The search covers 8 crystals of space group P-6m2 that contain oxygen. The goal is a minimum direct gap of 2.0 eV, within 0.1 eV. One by one, candidates get a PBEsol calculation in SIESTA 5.4.2. A separate method, r2SCAN, was used earlier to relax the crystal structures. One property is known from the start: the mean atomic mass. The table lists it for every candidate.

```json
[
  {"candidate": "LuGaIn2O6", "mean atomic mass (u)": 57.03},
  {"candidate": "ScAlIn2O6", "mean atomic mass (u)": 39.76},
  {"candidate": "ScAlGa2O6", "mean atomic mass (u)": 30.74},
  {"candidate": "AlGaIn2O6", "mean atomic mass (u)": 42.23},
  {"candidate": "YGaIn2O6", "mean atomic mass (u)": 48.43},
  {"candidate": "Y2ScAlO6", "mean atomic mass (u)": 34.57},
  {"candidate": "Al2CO", "mean atomic mass (u)": 20.49},
  {"candidate": "ScGaIn2O6", "mean atomic mass (u)": 44.03}
]
```

A rule of thumb guides the next pick. In earlier results for crystals of space group P-6m2 that contain oxygen, those with a higher mean atomic mass mostly have a smaller minimum direct gap.

We start with LuGaIn2O6. The result is 1.4 eV. The result is below the target. We turn to a crystal with a lower mean atomic mass: ScGaIn2O6, at 44.03 u. Its result is 2.0 eV. So the search has found its crystal. It took two runs.